Candidates: 12 crystals of space group P4/mmm that contain chlorine. Target: a formation energy of -1.685 eV/atom, within 0.007 eV/atom. Method PET-OMat-S+D3(BJ), code UPET 0.3.1, one candidate per run. The mean nearest-neighbour distance of each candidate is known from previous calculations:

```
candidate	mean nearest-neighbour distance (Å)
CsNaPb2Cl6	3.077
CsKPb2Cl6	3.039
K2PtCl4	2.575
K2NiCl4	2.483
CsKSn2Cl6	2.980
CsPbBr2Cl	3.137
CsPbBrCl2	3.093
Rb2ICl	3.558
K2PdCl4	2.576
CsKGe2Cl6	2.820
CsRbPb2Cl6	3.051
K2CuCl4	2.544
```

Trend from earlier results, limited to crystals of space group P4/mmm that contain chlorine: larger mean nearest-neighbour distance, mostly lower formation energy. Candidates are picked accordingly.

1. The search starts with CsRbPb2Cl6, which gives -1.749 eV/atom.
2. Too low. The next choice is CsKGe2Cl6, whose mean nearest-neighbour distance is smaller at 2.820 Å. It yields -1.576 eV/atom.
3. Joining the last two results by a straight line, the target corresponds to a mean nearest-neighbour distance near 2.966 Å. Next is CsKSn2Cl6, at 2.980 Å, giving -1.673 eV/atom.
4. A straight line through the last two results puts the target at a mean nearest-neighbour distance of about 3.000 Å. Of the remaining candidates, CsKPb2Cl6 comes nearest, with 3.039 Å. It gives -1.723 eV/atom.

The search stops here with no match. For the mean nearest-neighbour distance, the results so far and the search rule give a range of 2.980 Å to 3.039 Å, which contains no untried candidate. In total, four runs were made, and the closest was CsKSn2Cl6 with -1.673 eV/atom.